Calculations with PBEsol+D3(BJ) in SIESTA are used to find a suitable biaxial strain in the (001) plane for Mg2Si (antifluorite). The target is a maximum zone-centre phonon frequency without LO shift of 311.23 cm⁻¹. The tolerance is 0.80 cm⁻¹. Calculations are restricted to the settings -2.25, -1.5, -0.75 and 0 %.

The starting setting is 0 %. The calculated value there is 304.29 cm⁻¹. The first run used the setting at one end of the range, and its value is too low. Only settings on one side of it remain. The next run uses -1.5 %. It gives 316.89 cm⁻¹. A straight line through the last two runs reaches the target at about -0.83 %. The nearest available setting is -0.75 %. The run at -0.75 % gives 311.59 cm⁻¹. The result matches the target of 311.23 cm⁻¹ within the tolerance. No further runs are needed.